### Searching crystals of space group P4mm for a target formation energy

Among 13 crystals of space group P4mm, we are looking for a formation energy of -0.611 eV/atom, within 0.100 eV/atom, calculating one candidate after another with r2SCAN in VASP. For guidance we have the mean atomic mass of all candidates, as follows:

\begin{tabular}{lr}
\hline
candidate & mean atomic mass (u) \\
\hline
AlCoCuW & 83 \\
CaNbNO2 & 36 \\
Na2Cu2TeSe & 63 \\
Al5Ni3CuIr & 57 \\
SrNbNO2 & 45 \\
Zn3Pb3Se4S2 & 100 \\
CuIrMo2 & 112 \\
Ru4BiP & 107 \\
SrTaNO2 & 63 \\
BaNbNO2 & 55 \\
In4Ag3Sn & 113 \\
KIn2SbC & 81 \\
BaCaTi2O6 & 37 \\
\hline
\end{tabular}

Earlier results for crystals of space group P4mm show that those with a higher mean atomic mass mostly have a higher formation energy. We use this to guide the choice.

Starting with AlCoCuW, we get a formation energy of 0.083 eV/atom. The result is above the target, so the next pick has a lower mean atomic mass. That is Na2Cu2TeSe, with 63 u, and it gives -0.648 eV/atom. So this is the crystal we were looking for, and the search ends after two runs.